Which of 12 crystals that contain zinc has a minimum direct gap of 3.68 eV, within 0.10 eV? We calculate the minimum direct gap one candidate at a time with LDA in CP2K 2026.2. Each candidate's mean atomic mass is available beforehand:

| candidate | mean atomic mass (u) |
|---|---|
| ZnCd2Se3 (P3m1) | 88 |
| Zn4Te3Se (P-4m2) | 90 |
| ZnCd2S3 (P3m1) | 64 |
| ZnSiN2 (P2_1/c) | 30 |
| ZnSn5O6 (P4mm) | 63 |
| Mg4ZnO5 (I4/mmm) | 24 |
| Ca2ZnN2 (I4/mmm) | 35 |
| Mg2ZnCl6 (C2/m) | 36 |
| MgZnO2 (P-4m2) | 30 |
| CaZnO2 (C2/m) | 34 |
| Zn4Pb4SeS7 (Cm) | 87 |
| Mg2Zn2Te3Se (Fmm2) | 80 |

The choice is guided by earlier results for crystals that contain zinc: those with a higher mean atomic mass mostly have a smaller minimum direct gap.

For ZnCd2S3, the first candidate, the minimum direct gap is 1.02 eV. The value is too low. Mg4ZnO5, with a lower mean atomic mass (24 u), gives 3.72 eV. With this result, the crystal matching 3.68 eV is found.